## Tuning the in-plane stress of ScGeSbTe4 (R3m) by varying the biaxial strain in the (0001) plane

This section finds the biaxial strain in the (0001) plane that gives ScGeSbTe4 (R3m) an in-plane stress of 0.9 GPa, within 0.2 GPa. All runs used r2SCAN+rVV10 as implemented in the unnamed plane-wave code. Only -2, -1, +1 and +2 % are available as settings for the runs.

The run at -2 % gives -1.7 GPa.

The current result is too low. Because more stretching needs more tensile stress, the search moved to +1 %, which gave 0.8 GPa.

This meets the target within the tolerance. The search required two runs.